## Data on crystals of two elements: selection by minimum direct gap

Sought: a crystal among 16 crystals of two elements whose minimum direct gap is 3.92 eV, within 0.20 eV. The minimum direct gap is obtained with HSE06 in VASP 6.6.1, for one candidate at a time. The structures used here were obtained beforehand by relaxation with r2SCAN. For all candidates, the mean atomic mass is known beforehand. The values are listed below.

```
candidate	mean atomic mass (u)
HfO2 (Pbca)	70
TlS (I4/mcm)	118
ZnS (P3m1)	49
SiSn (zinc blende)	73
GaP (P4_2/mnm)	50
AlAs (wurtzite)	51
ZrO2 (Pbca)	41
ZrSe2 (Pca2_1)	83
MgC2 (rutile)	16
BeSe (wurtzite)	44
NiF2 (P4_2/mnm)	32
PbCl2 (Pnma)	93
MgTe (rock salt)	76
Se2C (C222_1)	57
Cu2O (Pn-3m)	48
GeO2 (Pbcn)	35
```

Among crystals of two elements, a higher mean atomic mass has mostly been found together with a smaller minimum direct gap in earlier results, and the selection was guided accordingly.

The first candidate is Se2C, and its minimum direct gap comes out as 1.62 eV. With the result too low, MgC2 is taken next, as its mean atomic mass of 16 u is lower. It gives 4.02 eV. The target 3.92 eV is thereby met, so this crystal was taken as the one looked for.